### Setting the band gap of CdCu2SnSe4 (I-42m) through the choice of shear strain between [100] and [001]

Question: at which shear strain between [100] and [001] does the band gap of CdCu2SnSe4 (I-42m) reach 0.63 eV, within 0.01 eV? We answer it with calculations using HSE06 in VASP 6.6.1. The crystal structures were relaxed beforehand with r2SCAN, a different method from the one used here. The available settings are 0, +2.25, +4.5 and +6.75 %. There are no runs at any other setting.

The first run is at +2.25 % and gives 0.60 eV.

That is too low, and one run does not tell us which way to go. So a second run at 0 %: it gives 0.63 eV.

This lies within the tolerance of the target, and the search is done.